The aim here is a uniaxial stress of 1.007 GPa for CaCoO2 (P4/mmm), accurate to 0.200 GPa, and the setting to vary is the strain along [100] under uniaxial stress. All runs use PET-OMat-S in UPET 0.3.1. It is worth stating the constraint explicitly: the only settings available for runs are -2, -1, +1 and +2 %.

At +2 %, the starting point, the result is 2.062 GPa. The value so far is too high. Since more stretching needs more tensile stress, the next setting should lie on the side this indicates, and so we take -1 %, which gives -0.862 GPa. The straight line through the two most recent results crosses the target close to +0.9 %. So we run at +1 %, the nearest setting, and get 0.981 GPa. This result is within the tolerance, so the search is finished.